The question is what strain along [001] under uniaxial stress brings the mean nearest-neighbour distance of TiSi2 (Fddd) to 2.5398 Å, give or take 0.0020 Å. It is settled by MACE-MPA-0 calculations in MACE. Calculations are limited to -1.5, -1, -0.5 and 0 %.

Starting at -1.5 %, the value comes out at 2.5196 Å. So far the result is too low. It is known that stretching a crystal usually moves its atoms apart. The search therefore moves to -0.5 %, which gives 2.5354 Å.

A straight line through the last two runs reaches the target at about -0.22 %. The nearest available setting, 0 %, gives 2.5434 Å. No available setting reaches 2.5398 Å within the tolerance. The target sits between the neighbouring settings -0.5 % and 0 %, and a straight line between their results meets it at about -0.23 %. The nearer of the two is 0 %, which gives 2.5434 Å.